At what biaxial strain in the (111) plane does HfTa3C4 (Pm-3m) reach a density of 13.364 g/cm³, to within 0.030 g/cm³? I run PBE calculations in the unnamed code to answer that. I can run the calculations at 0, +1, +2 and +3 % and at no other settings.

The first run, at +1 %, gives 13.719 g/cm³. So far the value comes out too high. I choose +2 % next because stretching a crystal usually lowers its density, and it gives 13.539 g/cm³.

A straight line through the last two runs reaches the target at about +3.0 %. The nearest setting available is +3 %, and it gives 13.362 g/cm³. It falls within the tolerance, which ends the search after three runs.